**Setting the biaxial strain in the (001) plane for a target in-plane stress in Si3Ge2 (C2/m)**

For Si3Ge2 (C2/m), the goal is an in-plane stress of −3.48 GPa, with a tolerance of 0.30 GPa. The setting to vary is the biaxial strain in the (001) plane, and each run is a Tersoff calculation in LAMMPS. The available runs cover -2, -1, +1 and +2 % and nothing in between.

We start at +1 % and obtain 1.66 GPa. The value so far is too high. Since more stretching needs more tensile stress, the next setting to try is −2 %, which gives −3.56 GPa. The value meets the target of −3.48 GPa within the tolerance. The search is complete after two runs.